The aim is the biaxial strain in the (0001) plane at which CaZn2P2 (P-3m1) has a maximum zone-centre phonon frequency without LO shift of 293.13 cm⁻¹, to within 1.00 cm⁻¹. Calculations use PBEsol in VASP 6.6.1. Runs are restricted to -3, -1.5, 0, +1.5 and +3 %, and the search is confined to these settings.

A first run at 0 % yields 298.38 cm⁻¹. Too high, but the direction is not yet clear from a single run. A second run at +3 % gives 289.49 cm⁻¹. By a straight line through the last two runs, the target lies at about +1.8 %. Taking the nearest setting, +1.5 %, the result is 293.65 cm⁻¹. That result is within the tolerance, and the search stops after three runs.